### Finding the share of Ga replaced by In at which Al2Ga2AsP3 (Pm) reaches a target volume per atom

For Al2Ga2AsP3 (Pm), we look for the share of Ga replaced by In that gives a volume per atom of 23.50 Å³ within 0.10 Å³. Each run is a calculation with PBEsol in VASP. Each run must use one of the following settings: 0, 25, 50, 75 and 100 %.

Starting at 50 %, the value comes out as 22.14 Å³. This lies below the target. A second run at 75 % is needed to establish the direction, and it gives 22.79 Å³.

The result approached the target but did not reach it. The next run, at 100 %, gives 23.47 Å³. This agrees with the target of 23.50 Å³ within the tolerance, which concludes the search after three runs.